This section finds the biaxial strain in the (0001) plane giving Os (hcp) a density of 22.85 g/cm³, within 0.05 g/cm³, using r2SCAN calculations in the unnamed plane-wave code. Runs exist for -1.6, -0.8, 0, +0.8 and +1.6 % only. Other settings are not covered.

The first run, at 0 %, gives 22.55 g/cm³.

-0.8 % is chosen next. The value so far is too low, and stretching a crystal usually lowers its density. The run with -0.8 % gives 22.82 g/cm³. This value meets the target within the tolerance, and the search is finished after two runs.